The aim here is to find the strain along [001] under uniaxial stress at which B2PN (Cm) has a volume per atom of 9.458 Å³, to within 0.010 Å³, using PBE+D3(BJ) in Quantum ESPRESSO 7.5. We can run calculations at -2.4, -1.2, 0, +1.2 and +2.4 %, and at no other settings.

Our first run is at 0 % and gives 9.559 Å³. So far the value is too high. Since stretching a crystal usually gives it more volume, the next run moves to the side that this points to, with -2.4 %, and gives 9.428 Å³.

Because the target sits between the values at -2.4 % and 0 %, we choose -1.2 % next and obtain 9.496 Å³. No available setting works here. The neighbouring settings -2.4 % and -1.2 % bracket the target of 9.458 Å³, yet both miss it by more than the tolerance. The closest result comes from -2.4 %, at 9.428 Å³. Drawing a straight line between the two results puts the target at roughly -1.9 %.